Goal of this workflow: a mean nearest-neighbour distance of 2.1135 Å (within 0.0006 Å) for Mg2ZnO3 (P-3m1), reached by adjusting the strain along [0001] under uniaxial stress. Each run is a PBEsol calculation in SIESTA 5.4.2. Only the following settings are available for runs: -1.6, -0.8, 0, +0.8 and +1.6 %.

The first run, at -0.8 %, gives 2.1113 Å. The current result is too low. It is known that stretching a crystal usually moves its atoms apart, so the search continues with 0 %. This gives 2.1139 Å. Since the value is within the tolerance, the workflow stops at this point. For exactly 2.1135 Å, interpolation between the runs gives a setting of roughly -0.123 %.